Selection of crystals of the CsCl type by density

The question was which of 12 crystals of the CsCl type had a density of 15.021 g/cm³, within 0.600 g/cm³. It was answered by PBE calculations in SIESTA 5.4.2, one candidate after another.

The following table lists the mean atomic mass of each candidate, which was known before any calculation.

```
candidate	mean atomic mass (u)
IrW	188.0
SrCa	63.8
BeAu	103.0
NiCu	61.1
TaW	182.4
CaCd	76.2
NaAu	110.0
CaLa	89.5
TaNb	136.9
InNi	86.8
YRh	95.9
InIr	153.5
```

In earlier results for crystals of the CsCl type, those with a higher mean atomic mass mostly also had a higher density, and this trend guided the search. The search started from NiCu, which gave 8.863 g/cm³. This was too low, so a crystal with a higher mean atomic mass came next: NaAu, with a mean atomic mass of 110.0 u. It gave 8.698 g/cm³. For NaAu, the value moved the wrong way despite the rule of thumb, which showed that the mean atomic mass was not the only factor. The search was continued. Being too low, this pointed to a crystal with a higher mean atomic mass. The choice was TaW, with 182.4 u, and it gave 17.750 g/cm³. A straight line through the last two results put the target at a mean atomic mass of about 160.6 u. Of the crystals left, InIr came nearest (153.5 u), and it gave 14.723 g/cm³. The value was within the tolerance, so this crystal was taken as the result of the search.